### How we picked a crystal by its minimum direct gap from crystals of space group C2/m

The search ran over 12 crystals of space group C2/m, looking for a minimum direct gap of 2.04 eV within 0.07 eV. Candidates were calculated one after another with LDA in SIESTA. The structures we used had already been relaxed with r2SCAN+D3(BJ), a different method from the one used here.

For every candidate the mean atomic mass was on hand from the start, listed in the table below.

```
candidate   mean atomic mass (u)
InSb2S4Cl                     65
HfSn2Se2S4                    78
W2Se3S                       106
BiSbSe3                      114
ZrHfS4                        66
Pt2Sn3S10                     71
HfSeS                         97
PtSn2S6                       69
BiSbS3                        85
AlB3N4                        14
ZrHf4Se10                    106
WSeS                          98
```

The choice was guided by earlier results for crystals of space group C2/m, where those with a higher mean atomic mass mostly had a smaller minimum direct gap. We started with ZrHf4Se10, which gave 0.45 eV. The value was too low. Next came InSb2S4Cl, a crystal with a lower mean atomic mass (65 u), and it gave 1.44 eV. Since the result was below the target, we moved to a lower mean atomic mass and took AlB3N4 (14 u), which gave 2.99 eV. The search came up empty. What we had computed, together with the rule behind the search, put the wanted mean atomic mass between 14 u and 65 u. When we went through the candidates not yet tried, none of them had a mean atomic mass in that interval. Our closest result was 1.44 eV, for InSb2S4Cl.